The question here is at which pressure the volume per atom of Zr2HfO6 (I4/mmm) reaches 11.193 Å³, to within 0.010 Å³. We answer it with BLYP calculations in VASP 6.6.1. The calculations can only be run at the following settings: 0, 1.5, 3, 4.5 and 6 GPa.

A first run at 0 GPa returns 11.412 Å³. The result so far is too high. Since pressure lowers the volume per atom, the next setting should lie on the side that corrects this, so we ran 1.5 GPa, which gave 11.338 Å³.

Assuming the result changes linearly through the last two runs, the target lies at about 4.4 GPa. Using the nearest possible setting, 4.5 GPa, we obtain 11.198 Å³. This result meets the target within the tolerance, so we stopped the search at this point.

The table below lists every run described above, in the order in which it was made.

| pressure (GPa) | volume per atom (Å³) |
|---|---|
| 0 | 11.412 |
| 1.5 | 11.338 |
| 4.5 | 11.198 |